This search addresses the pressure at which Sr3SbAs (Pm-3m) attains a density of 4.12 g/cm³ (tolerance 0.01 g/cm³), using GPAW 26.7.0 at the PBEsol level. Only the settings 0, 0.5, 1, 1.5 and 2 GPa were accessible to the calculations.

At 2 GPa, a value of 4.21 g/cm³ is obtained. The value obtained so far was too high. Since pressure raises the density, the search was moved to 1 GPa, where 4.10 g/cm³ was obtained.

Since the target lies between the results at 1 GPa and 2 GPa, a run at 1.5 GPa is performed next, yielding 4.16 g/cm³. No setting meets the tolerance. The neighbouring settings 1 GPa and 1.5 GPa give results either side of the target of 4.12 g/cm³, but neither lies close enough. The nearer is 1 GPa, with 4.10 g/cm³, and a straight line between the two results reaches 4.12 g/cm³ at about 1.17 GPa.